Search over share of Zn replaced by Mg for a chosen formation energy of Zn5Cd3Se3S5 (Cm)

The formation energy of Zn5Cd3Se3S5 (Cm) was to be brought to -1.0079 eV/atom, within 0.0200 eV/atom, by choosing the share of Zn replaced by Mg. Each run used PBE in Quantum ESPRESSO. Runs were possible only at 0, 20, 60, 80 and 100 %.

Run 1 was made at 0 % and gave -0.6925 eV/atom.
Since the opening run sat at the edge of the available settings and came out too high, only one direction was left to search. 60 % followed and returned -0.9215 eV/atom.
From a straight line through the last two points, the target lay at about 83 %. A run at the nearest available setting, 80 %, returned -1.0086 eV/atom.
That met the target of -1.0079 eV/atom within the tolerance, which closed the search.

Below is the full sequence of runs, given in the order they were performed.

```json
[
  {"share replaced (%)": 0, "formation energy (eV/atom)": -0.6925},
  {"share replaced (%)": 60, "formation energy (eV/atom)": -0.9215},
  {"share replaced (%)": 80, "formation energy (eV/atom)": -1.0086}
]
```